For AlP (wurtzite), a lattice parameter a of 3.850 Å is targeted, with a tolerance of 0.001 Å. The pressure is varied, and each setting is calculated with PBE+D3 in Quantum ESPRESSO. Only the settings 0, 0.5, 1 and 1.5 GPa are accessible in the calculations.

A first calculation is made at 0 GPa. It yields 3.865 Å.

The last result was too high. The correction follows from the fact that pressure usually shortens the lattice parameters. The next run was made at 0.5 GPa. This gave 3.857 Å.

Following a straight line through the two latest results, the target should lie near 0.94 GPa. The run is made at 1 GPa and yields 3.850 Å.

The result meets the target of 3.850 Å within the tolerance. No further run is needed, and the search ends after three runs.